## Which of the crystals that contain indium meets a target band gap

This search looks for a band gap of 2.0 eV, within 0.1 eV, among 9 crystals that contain indium, calculating one candidate at a time with TASK in GPAW. The geometries used here were relaxed with PBEsol in an earlier step.

Known mean atomic masses of the candidates:

| candidate | mean atomic mass (u) |
|---|---|
| InAlN2 (P3m1) | 42.45 |
| GaInSb2 (P-4m2) | 107.02 |
| AlIn2N3 (P3m1) | 49.77 |
| InAs (zinc blende) | 94.87 |
| AlInAs2 (P-4m2) | 72.91 |
| Cs2NaInF6 (Fm-3m) | 51.76 |
| InN (zinc blende) | 64.41 |
| Al7InN8 (P3m1) | 25.98 |
| InSb (zinc blende) | 118.29 |

The choice draws on earlier results for crystals that contain indium: there, a higher mean atomic mass usually comes with a smaller band gap.

The first run, on AlIn2N3, yields 1.2 eV.

Since the result lies below the target, InAlN2 comes next, with a lower mean atomic mass of 42.45 u. Its value is 1.9 eV.

This is the crystal the search was looking for.